# Which pressure gives GeTe (R3m) the mean nearest-neighbour distance we want?

For GeTe (R3m), which pressure gives a mean nearest-neighbour distance of 2.8122 Å, within 0.0010 Å? I find out by running AM05 calculations in VASP 6.6.1. For this exercise, runs are possible at 0, 1, 2, 3 and 4 GPa only.

Starting at 0 GPa, I obtain 2.8333 Å.

With the value too high, I look at what we know: pressure usually brings the atoms closer together. This points me to 2 GPa, and that run gives 2.8243 Å.

A straight line through the last two runs reaches the target at about 4.7 GPa. The nearest setting available is 4 GPa, and it gives 2.8128 Å.

That is within the tolerance, which ends the search.